### ZrTa5C6 (P-3m1): finding the right biaxial strain in the (0001) plane for a target mean nearest-neighbour distance

So for ZrTa5C6 (P-3m1), we're looking for the biaxial strain in the (0001) plane where the mean nearest-neighbour distance comes out at 2.235 Å, within 0.001 Å. The runs are PET-OMat-S, done in UPET. Runs are possible at -3, -2, -1 and 0 %. That's the full list.

Start with −2 %. It comes out at 2.226 Å. So far the value is too low. We know that stretching a crystal usually moves its atoms apart. So the next setting is −1 %. It gives 2.235 Å. Close enough to 2.235 Å. We can stop.